At what biaxial strain in the (0001) plane does the volume per atom of SiO2 (P6_222) come to 14.40 Å³, within 0.02 Å³? I answered this with Tersoff calculations in LAMMPS 22 Jul 2025. It should be said that runs could only be carried out at -1.2, 0, +1.2 and +2.4 %, and no intermediate settings were considered.

I started at 0 %, which gives 14.28 Å³. It is known that stretching a crystal usually gives it more volume. As the result up to this point was too low, this pointed towards +2.4 %, which gave 14.52 Å³.

A linear estimate from the last two runs puts the target at roughly +1.2 %, so the next run was at +1.2 %, the closest setting available. It gives 14.41 Å³. This lies close enough to the target of 14.40 Å³, and the search was therefore stopped after three runs.